**Candidates among gold-doped crystals for a specified change in volume per atom**

The aim is to find, among 9 gold-doped crystals, a crystal with a change in volume per atom of 1.071 %, to within 0.030 %. Each candidate is calculated in turn with EAM in LAMMPS. Earlier calculations give the distance to the site's neighbours of each candidate:

```
candidate  crystal structure                      defect  mean distance to neighbours (Å)
TiPt3               P6_3/mmc  Au-doped, cell of 32 atoms                            2.821
Cu3Pt             Cu3Au type  Au-doped, cell of 32 atoms                            2.580
Mo                       bcc  Au-doped, cell of 32 atoms                            2.739
AlPt3             Cu3Au type  Au-doped, cell of 32 atoms                            2.787
NiPt                  P4/mmm  Au-doped, cell of 32 atoms                            2.637
Ni                       fcc  Au-doped, cell of 27 atoms                            2.537
Cu                       hcp  Au-doped, cell of 36 atoms                            2.601
Fe3Ni13                P-6m2  Au-doped, cell of 48 atoms                            2.552
Ag                       hcp  Au-doped, cell of 36 atoms                            2.883
```

I rely on a trend from earlier results for gold-doped crystals: those whose distance to the site's neighbours is larger mostly have a change in volume per atom that is smaller.

Starting with Au-doped Ag, I obtain -0.139 %. That is too low, so I turn to a crystal with a smaller distance to the site's neighbours: Au-doped Cu, at 2.601 Å. It gives 1.058 %. This crystal fits the requirement. Search complete.